A series of PET-OMAD-S calculations with UPET was used to identify the strain along [1-100] under uniaxial stress at which the density of TaVN2 (P-6) comes to 10.572 g/cm³, within 0.005 g/cm³. Calculations are available only at the following settings: -0.75, 0, +0.75 and +1.5 %.

At 0 %, the calculation gives 10.641 g/cm³.
It is known that stretching a crystal usually lowers its density. As the value so far was too high, the search moved to +0.75 %, where the result was 10.606 g/cm³.
Drawing a straight line through the two most recent runs gives an estimate of about +1.48 %. The nearest setting available is +1.5 %, which yields 10.572 g/cm³.
The tolerance is thus satisfied, and the search terminates after three runs.

All of the calculations discussed in this section are listed below in the order of execution.

| strain (%) | density (g/cm³) |
|---|---|
| 0 | 10.641 |
| 0.75 | 10.606 |
| 1.5 | 10.572 |